## A screen of crystals of space group Pmm2 for a chosen longitudinal speed of sound

Goal: a longitudinal speed of sound of 5.52 km/s, within 0.20 km/s. Candidates: 15 crystals of space group Pmm2. Method: PBEsol in VASP 6.6.1, one candidate per run.

We already know the mean nearest-neighbour distance of every candidate from earlier calculations. Here they are.

| candidate | mean nearest-neighbour distance (Å) |
|---|---|
| AlIn5As5P | 2.5564 |
| NiPdSi2 | 2.3430 |
| MgZn5Te6 | 2.6402 |
| AlGaIn2Bi2As2 | 2.6115 |
| Al3GaBiSb3 | 2.6723 |
| Si7Ge | 2.3570 |
| AlGaTeS2 | 2.3413 |
| MgHgTeSe | 2.6624 |
| MgZnTeSe | 2.5478 |
| MgZnHg2Te4 | 2.7452 |
| Cu2AgPt | 2.6294 |
| AlIn5As4P2 | 2.5286 |
| CaMgAsBr | 2.6720 |
| Al2Ga2BiSb3 | 2.6675 |
| Ta2NbVC4 | 2.1658 |

For crystals of space group Pmm2, a larger mean nearest-neighbour distance mostly means a lower longitudinal speed of sound. We use this to choose the next candidate.

1. For CaMgAsBr, the first candidate, the longitudinal speed of sound is 3.11 km/s.
2. Too low. We move to a smaller mean nearest-neighbour distance and pick AlGaTeS2, whose mean nearest-neighbour distance is 2.3413 Å. This gives 3.78 km/s.
3. Below the target. Next candidate: Ta2NbVC4, with a smaller mean nearest-neighbour distance of 2.1658 Å. Result: 7.57 km/s.

Result: no match. By the search rule and the data so far, the mean nearest-neighbour distance should lie between 2.1658 Å and 2.3413 Å. The remaining candidates all fall outside this range. Closest result: AlGaTeS2, with 3.78 km/s.